For Mg3CdS4 (P-43m), we look for the biaxial strain in the (111) plane that brings the mean nearest-neighbour distance to 2.4405 Å, allowing a deviation of 0.0020 Å, and we do so by running PBEsol calculations in SIESTA. The only settings at which we can run the calculation are -4.5, -3, -1.5 and 0 %.

The first run, at 0 %, gives 2.4718 Å. To correct a value that is too high, we use the fact that stretching a crystal usually moves its atoms apart. It points to −3 % as the next setting, for which we find 2.4409 Å. That falls within the tolerance, so no further runs are needed, and the search is complete after two runs.